## Finding the pressure that sets the lattice parameter c of SnSiO4 (Pmmm)

This search finds the pressure for which the lattice parameter c of SnSiO4 (Pmmm) equals 6.3669 Å within 0.0100 Å. Calculations: PBEsol, Quantum ESPRESSO 7.5. The available settings are 0, 5, 10 and 20 GPa. No other settings can be run.

Starting at 0 GPa yields 6.4757 Å. So far the result is too high. We know that pressure usually shortens the lattice parameters. This points to 5 GPa, which gives 6.4178 Å.

The linear estimate is about 9.4 GPa. We use 10 GPa, the nearest setting, and obtain 6.3681 Å. This is within the tolerance, so the search ends.

All runs described above are listed here in order.

\begin{tabular}{lr}
\hline
pressure (GPa) & c (Å) \\
\hline
0 & 6.4757 \\
5 & 6.4178 \\
10 & 6.3681 \\
\hline
\end{tabular}